The density of Cu2ZnSnSe4 (I-4) should come to 5.73 g/cm³, give or take 0.01 g/cm³. We vary the biaxial strain in the (001) plane and compute the density with r2SCAN in GPAW. The available settings are -2.25, -1.5, -0.75 and 0 %. No other settings can be run.

First run: 0 %, giving 5.63 g/cm³.

So far the result is too low. We know that stretching a crystal usually lowers its density. This points to −1.5 %, which gives 5.69 g/cm³.

From the last two runs, a straight line hits the target at roughly −2.50 %. At −2.25 %, the closest setting, the result is 5.73 g/cm³.

The value is close enough. The search ends after three runs.